The question is which of 9 crystals of 5 elements has a minimum direct gap of 2.36 eV, within 0.10 eV. The minimum direct gap is calculated for one candidate at a time with SCAN in GPAW. All structures used here come from an earlier relaxation with PBEsol. Here is the mean atomic mass of every candidate, which is already available.

| candidate | mean atomic mass (u) |
|---|---|
| Cs2AgBiIBr5 (I4mm) | 111 |
| Al2GaInSbAs3 (Amm2) | 73 |
| KSrCO3F (P-6m2) | 29 |
| KSrSiO3F (P-6m2) | 32 |
| Al2GaInAs3P (Amm2) | 62 |
| ZrHfSi2Ge4O16 (C2/m) | 36 |
| KBaZrNbO6 (F-43m) | 46 |
| Al5Ga2InSb2As6 (Pm) | 68 |
| Al5Ga2InAs6P2 (Pm) | 56 |

For crystals of 5 elements, earlier results show that those with a higher mean atomic mass mostly have a smaller minimum direct gap. That helps decide which candidate to try next.

The first candidate is Al5Ga2InSb2As6, with a minimum direct gap of 0.91 eV. That is too low, so the next candidate should have a lower mean atomic mass: ZrHfSi2Ge4O16, with 36 u. It gives 2.31 eV. That does it: ZrHfSi2Ge4O16 gives 2.31 eV, close enough to 2.36 eV. The search took two runs.